A search over biaxial strain in the (001) plane for a target band gap in ZrHf2TiO8 (C2/m)

The question is at which biaxial strain in the (001) plane the band gap of ZrHf2TiO8 (C2/m) reaches 4.565 eV, within 0.005 eV. We answer it with DD-r2SCANH calculations in VASP. The calculations used structures that had first been relaxed with HSE06. No settings other than 0, +0.5, +1 and +1.5 % can be used for a run.

The starting point is 0 %, with a result of 4.633 eV. The first run used a setting at one end of the available range, and its result came out too high. Only settings on one side are left to try, so the next run uses +1 %. It gives 4.564 eV. The result is within the tolerance, which completes the search. In total we made two runs.